A target band gap among crystals that contain zinc

Among 9 crystals that contain zinc, the aim is to find one with a band gap of 1.76 eV, within 0.09 eV. The band gap is calculated with HSE06@PBE in GPAW 26.7.0, one candidate at a time. The crystal structures were relaxed beforehand with PBE. The following table gives the known mean atomic mass of each candidate.

| candidate | structure | mean atomic mass (u) |
|---|---|---|
| MgZnGeO4 | Imma | 32.33 |
| MgZnCd4O6 | P3m1 | 52.94 |
| Zn4TeSeS2 | Pm | 66.53 |
| Mg3Zn2CdTe6 | P3m1 | 90.14 |
| Zn4Cd4SeS7 | P3m1 | 63.41 |
| Zn2Ga3InO8 | Cm | 41.62 |
| MgZn3Cd2O6 | P3m1 | 45.10 |
| ZnO | P6_422 | 40.69 |
| Zn3As2O8 | C2/c | 36.46 |

For crystals that contain zinc, the band gap has mostly decreased as the mean atomic mass increased in earlier results. The choice of the next candidate follows this pattern.

The first candidate is MgZnGeO4. Its band gap comes out as 3.70 eV. Since the result is too high, a candidate with a higher mean atomic mass is chosen. Zn4TeSeS2 has a mean atomic mass of 66.53 u and gives 1.71 eV. It meets the target of 1.76 eV within the tolerance. The search ends after two runs.